At which biaxial strain in the (001) plane does the mean nearest-neighbour distance of Cs2KInI6 (Fm-3m) come to 3.3022 Å, within 0.0020 Å? Calculations with MACE-MPA-0 in MACE 0.3.16 answer this. Runs are possible at -2.4, -1.2, 0, +1.2 and +2.4 % only.

A first run at 0 % returns 3.2934 Å. So far the result is too low, and stretching a crystal usually moves its atoms apart. The next run therefore uses +2.4 % and yields 3.3032 Å. The value falls within the tolerance of the target, which ends the search. An interpolation between the runs puts the exact value of 3.3022 Å near +2.16 %.